Aim: among 8 crystals of space group P6_3/mmc, find one with a bulk modulus of 47 GPa, within 1 GPa. Candidates are calculated one by one with r2SCAN+D3(BJ) in the unnamed code.

The table lists the mean nearest-neighbour distance for each candidate, taken from earlier calculations.

| candidate | mean nearest-neighbour distance (Å) |
|---|---|
| NbTe2 | 2.797 |
| WSe2 | 2.528 |
| NbS2 | 2.472 |
| MoS2 | 2.400 |
| MoSe2 | 2.525 |
| NbSe2 | 2.598 |
| Cu3Sn | 2.596 |
| TaSe2 | 2.591 |

Among crystals of space group P6_3/mmc, a larger mean nearest-neighbour distance has mostly gone with a lower bulk modulus in earlier results. The search uses this as a guide, within crystals of space group P6_3/mmc.

First candidate: MoS2. It gives 60 GPa. Too high. The next candidate should have a larger mean nearest-neighbour distance, so MoSe2 (2.525 Å) is tried. It gives 52 GPa. A straight line through the two latest results meets the target at a mean nearest-neighbour distance of about 2.603 Å. NbSe2 (2.598 Å) is the nearest still untried, and it gives 46 GPa. That result meets the target of 47 GPa, and the search stops after three runs.